The task is to pick from 11 sheets that contain sulfur the one whose electron affinity is 4.82 eV, to within 0.08 eV. Each candidate in turn is calculated with PBEsol, using the unnamed plane-wave code. Earlier calculations give the band gap of each candidate:

| candidate | band gap (eV) |
|---|---|
| Bi4Sb2TeS8 | 0.7 |
| AlHSO | 3.3 |
| BiSbS3 | 0.7 |
| Zr2SeS3 | 0.7 |
| BiSbTeSeS | 1.0 |
| As2S3 | 1.9 |
| Bi2Sb2Te2SeS3 | 1.0 |
| Hf3SeS5 | 0.9 |
| SnS | 1.3 |
| ZrHf2S6 | 1.1 |
| PtSnSe2S2 | 0.7 |

A guide for sheets that contain sulfur: when the band gap is larger, the electron affinity is mostly smaller. Earlier results show this.

First comes BiSbS3, with a result of 5.22 eV. This lies above the target. We move to a larger band gap and pick BiSbTeSeS (1.0 eV). It gives 4.80 eV. This is the crystal we looked for.